# Searching crystals of four elements for a given bulk modulus

Among 9 crystals of four elements, the search looks for one with a bulk modulus of 57.52 GPa (within 1.00 GPa). Each candidate is calculated separately with PBE+D3 in CP2K. Earlier calculations give the mean nearest-neighbour distance for every candidate, as shown in the following table.

```
candidate           mean nearest-neighbour distance (Å)
In4SbAs2P (P-42m)                                  2.65
Cd3TeSeS (P3m1)                                    2.63
AlBSbAs (R3m)                                      2.25
Zn2Cd2TeS3 (P3m1)                                  2.45
GaInAsN (P3m1)                                     2.16
Al3BSb2As2 (Pmm2)                                  2.44
Zn3Bi2S2Cl8 (C2/m)                                 2.56
SiGe2SnO8 (Pmmm)                                   1.88
Al3InSb2As2 (Pmm2)                                 2.58
```

Within crystals of four elements, previous results show an opposite trend between the two properties: as the mean nearest-neighbour distance increases, the bulk modulus mostly decreases. The next candidate is chosen with this in mind.

Al3InSb2As2 is calculated first, with a result of 55.78 GPa.

To bring the result up, the search picks a crystal with a smaller mean nearest-neighbour distance: Zn2Cd2TeS3 (2.45 Å). It gives 57.23 GPa.

This crystal meets the target of 57.52 GPa, which ends the search.